# A search among crystals of space group P-4m2 that contain tin for a given band gap

The task is to identify which of 13 crystals of space group P-4m2 that contain tin has a band gap within 0.060 eV of 0.259 eV, calculating the band gap with r2SCAN in GPAW for one candidate at a time. All calculations used structures relaxed beforehand with PBEsol.

The mean atomic mass of each candidate, known beforehand, is listed here.

| candidate | mean atomic mass (u) |
|---|---|
| TaSnC2 | 80.9 |
| Mn4Co2SiSn | 60.6 |
| Ge3Sn | 84.1 |
| CsLiSnN2 | 57.3 |
| Si3Sn | 50.7 |
| SiGe2Sn | 73.0 |
| ZrSnC2 | 58.5 |
| GeSnO4 | 42.6 |
| Si2GeSnO8 | 31.3 |
| SiSnC2 | 42.7 |
| NbSnC2 | 58.9 |
| TiSnC2 | 47.6 |
| Si5Sn3 | 62.1 |

Earlier results for crystals of space group P-4m2 that contain tin show that those with a higher mean atomic mass mostly have a smaller band gap. This guides the choice of candidates.

1. The first candidate is ZrSnC2, with a band gap of 0.721 eV.
2. The result exceeds the target. Moving to a higher mean atomic mass, we take Si5Sn3 (62.1 u), which gives 0.325 eV.
3. Above target, so the search moves to TaSnC2, with a higher mean atomic mass (80.9 u), and obtains 0.000 eV.
4. To bring the value up, SiGe2Sn is chosen for its lower mean atomic mass of 73.0 u. It yields 0.300 eV.

The calculation for SiGe2Sn gives 0.300 eV, which meets the target. In total, four runs were needed.